**Adjustment of share of Cd replaced by Zn to reach a set mean nearest-neighbour distance for K2Cd2O3 (P2_1/c)**

For K2Cd2O3 (P2_1/c), the share of Cd replaced by Zn giving a mean nearest-neighbour distance of 2.1817 Å, to within 0.0050 Å, was sought through a series of calculations with MACE-MPA-0 in MACE. At no setting other than 0, 25, 75 and 100 % was a run possible.

The run at 0 % came first and gave 2.3481 Å.

The value from the first run was too high, and that run had already used a setting at the limit of the range. This left settings on one side only. The run with 75 % gave 2.1963 Å.

The result had moved toward the target without reaching it, so 100 %, further in the same direction, was tried next and gave 2.1735 Å.

No setting met the tolerance. The target of 2.1817 Å fell between the results for the neighbouring settings 75 % and 100 %, yet both missed it. 100 % came closest, at 2.1735 Å. Linear interpolation between the two placed the target at about 91 %.